The target is an ionisation energy of 5.41 eV, with a tolerance of 0.04 eV. The candidates are 11 sheets that contain molybdenum. The ionisation energy comes from PBE+D3(BJ) calculations in VASP, one crystal at a time.

Earlier calculations provide these values of the band gap:

```
candidate                      form  band gap (eV)
Ta2Mo2O11              single layer           2.74
Re2WMo2S10             single layer           0.30
MoTe4Br                single layer           1.03
WMo2Se2S4              single layer           1.72
NbMoS4                 single layer           0.00
MoS2                       2 layers           1.21
W2MoSe2S4              single layer           1.75
NbReMo2S8              single layer           1.17
MoTeS                      4 layers           0.00
WMo3S8                 single layer           1.79
MoSe2       turned 180°, Se over Mo           1.09
```

For sheets that contain molybdenum, the band gap and the ionisation energy mostly rise together. Earlier results show this. The choice of the next candidate follows it.

The first run is for W2MoSe2S4. Its ionisation energy is 5.49 eV. Above the target. The search turns to WMo2Se2S4, whose band gap is 1.72 eV, a smaller value. Its result is 5.57 eV. WMo2Se2S4 did not behave as the rule of thumb expects. Its result went further from the target. So the band gap alone does not decide. To bring the result down, a crystal with a smaller band gap is needed, and MoS2, with a band gap of 1.21 eV, gives 5.41 eV. This crystal is the one sought. The search ends.